A target maximum zone-centre phonon frequency without LO shift among crystals that contain zirconium

The task was to identify, among 11 crystals that contain zirconium, a crystal with a maximum zone-centre phonon frequency without LO shift of 526 cm⁻¹ ± 10 cm⁻¹. I calculated candidates one by one using PET-MAD-S 1.6 in UPET 0.3.1. From earlier calculations I already have the bulk modulus for every candidate, as shown in the following table.

```
candidate   structure  bulk modulus (GPa)
Zr2TaSiC4        P3m1                 171
ZrTa4C5          C2/m                 249
ZrHf2PC           R3m                 131
Zr4Si3Ge         P2/m                 102
ZrTaSi2          R-3m                 139
Zr3TiN2            Pm                 162
Zr5TiN6          C2/m                 213
ZrVSi2         P2_1/m                 151
ZrTiSi2Ge2       F222                 112
ZrSnSe2S2          Cm                  40
Zr4Ge3Sn         P3m1                  96
```

Among crystals that contain zirconium, earlier results indicate that a higher bulk modulus usually comes with a higher maximum zone-centre phonon frequency without LO shift. This tells me which candidate to try.

My first calculation was for ZrTiSi2Ge2. It gave 372 cm⁻¹. The result is below the target. Next came Zr2TaSiC4, with a higher bulk modulus of 171 GPa, which gave 792 cm⁻¹. By a linear estimate from the last two results, the target corresponds to a bulk modulus near 134 GPa. The closest candidate left is ZrHf2PC, at 131 GPa. It gave 506 cm⁻¹. The two latest results, joined by a straight line, point to a bulk modulus of roughly 134 GPa. I chose ZrTaSi2, whose bulk modulus of 139 GPa is closest, and got 375 cm⁻¹. For ZrTaSi2 the value moved the wrong way, so the bulk modulus is only a rough guide. The search continued. Since the value falls short of the target, I took Zr3TiN2, whose bulk modulus is higher at 162 GPa. The result was 532 cm⁻¹. This crystal is the one I was looking for.